# Matching a target mean nearest-neighbour distance of Ni3IrSi2Ge2 (Pm) through adjustment of the biaxial strain in the (001) plane

Calculations with PBEsol in Quantum ESPRESSO are used to find the biaxial strain in the (001) plane at which the mean nearest-neighbour distance of Ni3IrSi2Ge2 (Pm) matches 2.334 Å, with a tolerance of 0.001 Å. Runs were possible at 0, +1, +2 and +3 % only, and the discussion below is confined to these settings.

A first run is made at 0 %, yielding 2.328 Å.

At +2 %, the calculation gives 2.339 Å. This setting was selected because the preceding value was too low and because stretching a crystal usually moves its atoms apart.

Linear estimation from the two latest runs suggests a setting of about +1.1 %. The nearest available choice, +1 %, is calculated next and yields 2.334 Å.

The deviation from the target is within the tolerance. The search is accordingly complete after three runs.